Among 9 crystals that contain bismuth, which one has a band gap of 1.174 eV, to within 0.070 eV? Candidates are calculated one after the other with TPSS in VASP. The geometries were taken from an earlier relaxation carried out with PBEsol.

The table below gives the known mean atomic mass of every candidate.

| candidate | structure | mean atomic mass (u) |
|---|---|---|
| In3BiAsP | Imm2 | 110 |
| SrMg2Bi2 | P-3m1 | 111 |
| Ba2NbBiO6 | I4/m | 67 |
| GaTlBi2 | P-4m2 | 173 |
| AgBiO2 | C2/m | 87 |
| Ge4Bi3SbSe10 | Pm | 102 |
| AlBiO3 | cubic perovskite | 57 |
| BiFeO3 | cubic perovskite | 63 |
| GaInBiP | Pmm2 | 106 |

In earlier results for crystals that contain bismuth, those with a higher mean atomic mass have mostly shown a smaller band gap. The search makes use of this relation when selecting candidates.

AlBiO3 is taken as the first candidate. The calculated band gap is 1.652 eV. Since the result exceeds the target, the next candidate should have a higher mean atomic mass. AgBiO2, at 87 u, is selected and yields 1.182 eV. This crystal meets the criterion, and no further candidates need to be examined.